Goal of this workflow: an in-plane stress of -5.72 GPa (within 1.00 GPa) for CrMo3N4 (P-6m2), reached by adjusting the biaxial strain in the (0001) plane. Each run is a PBEsol calculation in the unnamed code. The set of settings that can be run is fixed to -1.6, -0.8, +0.8 and +1.6 %.

To begin, we calculate at -1.6 %. The result is -12.88 GPa. The result so far is too low. Since more stretching needs more tensile stress, the next run moves to +0.8 %, which gives 5.69 GPa.

From the last two runs, a linear estimate lands at about -0.67 %. The closest setting we have is -0.8 %. There the value is -6.19 GPa. That is close enough to -5.72 GPa, and the search ends after three runs.